Finding the biaxial strain in the (001) plane that gives Ge3SnTeSe3 (Pm) a chosen minimum direct gap

Using VASP 6.6.1 with r2SCAN, we search for the biaxial strain in the (001) plane at which the minimum direct gap of Ge3SnTeSe3 (Pm) equals 0.792 eV to within 0.005 eV. All structures had first been relaxed with r2SCAN+rVV10, and the calculations were then done on those structures. We are restricted here to a fixed set of settings, namely -1.2, 0, +1.2 and +2.4 %.

We begin at 0 %, which gives 0.803 eV.

We are too high so far, but one point alone does not show the direction. A run at −1.2 % gives 0.776 eV. The search ends without a matching setting. The settings −1.2 % and 0 % are neighbours, and the target of 0.792 eV lies between their results, but neither result falls within the tolerance. The closer of the two is 0 %, with 0.803 eV. A straight line between the two results would reach the target at about −0.5 %.